Calculations with MACE-MPA-0 in MACE are used to track down the strain along [100] under uniaxial stress at which the density of NbWMo2Ge8 (Pmmm) comes to 9.120 g/cm³, allowing a margin of 0.009 g/cm³. Runs are available at -1, 0, +1 and +2 % and at no other settings.

At +1 %, the opening run comes out at 9.140 g/cm³.

It is known that stretching a crystal usually lowers its density. Since the value found so far is too high, the search shifts accordingly to +2 %, where the result is 9.093 g/cm³. No available setting delivers the target of 9.120 g/cm³ within the tolerance. It lies between the results of the neighbouring settings +1 % and +2 %, of which +1 % is closer at 9.140 g/cm³. Drawing a straight line between those two results suggests the target would be met at around +1.4 %.